# Tuning the lattice parameter a of Si4Ge2C (Cm) by share of Ge replaced by Ga

For Si4Ge2C (Cm), we look for the share of Ge replaced by Ga that gives a lattice parameter a of 12.2129 Å within 0.0040 Å. The lattice parameter a is calculated with PET-OMAD-S, using UPET 0.3.1. The available settings are 0, 8.33, 12.5 and 25 %. Values between them cannot be run.

Run 1 is at 8.33 % and gives 12.2028 Å. The value is below the target. With only one run we cannot tell which way to move, so we try 25 %. The result is 12.2680 Å. A straight line through the last two runs reaches the target at about 10.9 %. The nearest available setting is 12.5 %, and it gives 12.2142 Å. This lies within the tolerance around the target, and the search is complete after three runs.